Locating the pressure at which ZrTe2 (CdI2 type) reaches a set volume per atom

Question: at which pressure does the volume per atom of ZrTe2 (CdI2 type) reach 24.8 Å³, within 0.1 Å³? We answer it with calculations using LDA in Quantum ESPRESSO. The available settings are 0, 2, 4 and 6 GPa. There are no runs at any other setting.

We start at 0 GPa. That gives 27.7 Å³. The value so far is too high. Since pressure lowers the volume per atom, the next setting to try is 2 GPa, on the side that this points to. It gives 26.5 Å³.

A linear estimate from the last two runs gives about 4.8 GPa. The closest available setting is 4 GPa, and it gives 25.6 Å³. A straight line through the last two runs reaches the target at about 5.8 GPa. The nearest available setting is 6 GPa, which gives 24.8 Å³. Inside the tolerance. The search finishes after four runs.

Written out in one place, the runs above in the order they were made:

```
pressure (GPa)	volume per atom (Å³)
0	27.7
2	26.5
4	25.6
6	24.8
```